I searched for the strain along [110] under uniaxial stress that gave Mo (bcc) a transverse strain of 0.15 % within 0.03 %, calculating each setting with spline MEAM in LAMMPS 22 Jul 2025. Only the settings -1, -0.5, +0.5 and +1 % were available for runs, so I could not check anything in between.

The first run, at +0.5 %, gave -0.15 %.

With the result too low, I used the fact that a crystal that is stretched in one direction usually shrinks across it to pick the side of the next step. -0.5 % gave 0.16 %. The result was within the tolerance, which ended the search after two runs.